For Nb2CN (P4/mmm), I searched for the biaxial strain in the (001) plane that brings the in-plane stress to -3.9 GPa ± 0.8 GPa. All runs used PBEsol in GPAW. My runs are restricted to a fixed set of settings, namely -1, -0.5, +0.5 and +1 %.

I began with a run at +0.5 %, which gave 3.6 GPa.

The value so far is too high. Since more stretching needs more tensile stress, I moved to -0.5 %, which gave -3.9 GPa. The result lies within the tolerance of the target, so no further runs are needed.